## Screening crystals of three elements for a chosen value of the shear modulus

Which of 13 crystals of three elements has a shear modulus of 107.50 GPa, within 5.00 GPa, is settled here by calculating the candidates one after another with r2SCAN in VASP 6.6.1.

From earlier calculations, the mean nearest-neighbour distance is available for every candidate. These values appear in the table that follows.

| candidate | mean nearest-neighbour distance (Å) |
|---|---|
| GdNiBi (half-Heusler) | 2.813 |
| Cd2TeSe (R3m) | 2.704 |
| Sc2C3N6 (C2/m) | 1.398 |
| CaSnO3 (cubic perovskite) | 2.176 |
| Bi2TeO2 (I4/mmm) | 2.564 |
| CsGeCl3 (cubic perovskite) | 2.851 |
| CaMgSe2 (P4/mmm) | 2.866 |
| Cd2SeS (Pmn2_1) | 2.575 |
| CdCoO2 (P4/mmm) | 2.232 |
| Sc3InN4 (R-3m) | 2.263 |
| ScAlO3 (R3c) | 1.912 |
| KMgSb (P4/nmm) | 3.157 |
| Al3GaO6 (R3) | 1.867 |

For crystals of three elements, earlier results indicate that a larger mean nearest-neighbour distance usually comes with a lower shear modulus. The search uses this as a guide.

First, KMgSb is calculated, giving a shear modulus of 16.10 GPa.

Too low a result points to a smaller mean nearest-neighbour distance, and CaSnO3, at 2.176 Å, is calculated next, yielding 95.96 GPa.

Drawing a straight line through the last two results places the target near a mean nearest-neighbour distance of 2.034 Å. The closest remaining candidate is ScAlO3, with 1.912 Å, which yields 110.64 GPa.

The tolerance is satisfied, which identifies this crystal as the one the search was looking for.